I looked for one of 14 crystals that contain carbon with a minimum direct gap of 1.0 eV within 0.2 eV, calculating the candidates one by one with PBEsol in GPAW 26.7.0. The structures had already been relaxed with PBE before any of these calculations. For guidance, the table below gives the known mean atomic mass of each candidate.

```
candidate  structure  mean atomic mass (u)
TiSiCO6           P2                    20
BaCSNCl       P2_1/m                    46
MgAl2C2        P-3m1                    20
NaYC2O6           C2                    23
ZrSi5C6         P3m1                    25
CaCO3           Ama2                    20
Na2CO3          C2/m                    18
SiCO4            I-4                    17
Si5SnC6           Cm                    28
SiPbC2         P-4m2                    65
SnC           P6_3mc                    65
Na4ZrCO6          C2                    24
SiGeCO6           P2                    23
HfSi2C3       P6_3mc                    45
```

Earlier results for crystals that contain carbon show that those with a higher mean atomic mass mostly have a smaller minimum direct gap, and I used that to guide the choice.

For CaCO3, the first candidate, the minimum direct gap came out as 4.9 eV.

Being above the target, this pointed towards a higher mean atomic mass, so I took BaCSNCl next, with a mean atomic mass of 46 u, and got 4.1 eV.

With the result too high, I turned to SiPbC2, which has a higher mean atomic mass (65 u), and obtained 1.1 eV.

This crystal fits the target, so no further candidates needed checking.